The aim is to find the biaxial strain in its plane at which the electron affinity of WMoSe4 (single layer) reaches 3.97 eV, within 0.03 eV. This is determined by a series of revTPSS calculations in VASP. The calculations were performed on structures that had been relaxed with PBE beforehand. Within this study, a crystal can be evaluated at 0, +1, +2 and +4 % only.

The first run, at 0 %, gives 3.84 eV.
The initial calculation was made at an extreme setting and produced a value below the target. This leaves only settings on one side, and the search proceeds to +2 %, for which the result is 4.13 eV.
A straight line through the last two results reaches the target at about +0.9 %. The nearest available setting, +1 %, gives 3.98 eV.
The result lies within the tolerance, so the search is concluded.